At which thickness of a film with (10-10) faces does the electron affinity of ZnO (wurtzite) come to 4.523 eV, within 0.020 eV? To answer this, PBE+D3 calculations are run in Quantum ESPRESSO 7.5 at several settings. The crystal structures used here were relaxed beforehand with PBE. The set of settings for which runs can be carried out is fixed to 5.7, 8.5, 11.4 and 14.2 Å.

A first run is made at 14.2 Å. It gives 4.981 eV. The first run used the setting at one end of the available range, and its result was too high. Only settings on one side of it remain, so the next run uses 11.4 Å, which gives 4.905 eV. The last step went the right way but not far enough, so the next run is at 5.7 Å, further on. It gives 4.527 eV. The run at 5.7 Å gives 4.527 eV, which meets the target of 4.523 eV. The search took three runs.

All of the runs from the steps above are collected here in the order they were carried out.

```
thickness (Å)  electron affinity (eV)
14.2                            4.981
11.4                            4.905
5.7                             4.527
```